# Screening crystals that contain germanium by effective electron mass

We look for an effective electron mass of 0.54 mₑ, within 0.01 mₑ, among 8 crystals that contain germanium. One crystal is calculated at a time. The method is mBJ, and the program is VASP. The structures used here come from an earlier relaxation with rev-vdW-DF2. The following values of the band gap were calculated earlier. There is one per candidate.

```
candidate        band gap (eV)
ZnGeO2 (Cmc2_1)          2.567
Ge3SO6 (P2_1/m)          4.063
GeSn3O4 (C2/m)           0.464
GePbO2 (Cm)              1.846
Ge2TeS (R3m)             0.794
GeSnS2 (Pma2)            1.010
GeSnS2 (P4mm)            0.610
GeSnS4 (P-3m1)           1.390
```

The choice of candidate relies on earlier results for crystals that contain germanium. In those results, the effective electron mass is mostly larger where the band gap is larger. The first crystal tried is GeSnS2 (Pma2), with an effective electron mass of 0.34 mₑ. The result is below the target. The next candidate should have a larger band gap. That is GePbO2, at 1.846 eV, which gives 0.54 mₑ. This matches the target of 0.54 mₑ within the tolerance. The search ends with this crystal.